For BaZr2SnO6 (Pmm2), the question is which biaxial strain in the (001) plane gives a minimum direct gap of 3.288 eV within 0.005 eV. Each run is an r2SCAN+SOC calculation in the unnamed code. All crystal structures are those relaxed with r2SCAN before the present runs. Calculations are available only at -1, -0.5, 0, +0.5 and +1 %.

First run: 0 %, giving 3.299 eV.

Above target, direction unknown: a run at +0.5 % gives 3.274 eV.

Settings 0 % and +0.5 % are adjacent and their results enclose the target of 3.288 eV. Neither lies within the tolerance, so the search ends without a match. The nearest result is 3.299 eV, from 0 %. Interpolating linearly gives about +0.22 %.